Target mean nearest-neighbour distance for SiC (P6_3mc): a search over biaxial strain in the (0001) plane

At which biaxial strain in the (0001) plane does the mean nearest-neighbour distance of SiC (P6_3mc) come to 1.879 Å, within 0.002 Å? Calculations with Tersoff, run in LAMMPS 22 Jul 2025, are used to settle this. Runs are possible only at the following settings: -3, -1.5, 0, +1.5 and +3 %.

At -3 %, the starting point, the result is 1.837 Å. The value obtained so far is too low. Because stretching a crystal usually moves its atoms apart, the search moves to 0 %, which gives 1.871 Å. The value approached the target but did not reach it, so the next run is made further along, at +1.5 %, giving 1.875 Å. Drawing a straight line through the two most recent results puts the target near +3.0 %, so the next run uses the closest available setting, +3 %, and obtains 1.880 Å. The value is close enough to the target, and the workflow ends the search at this point.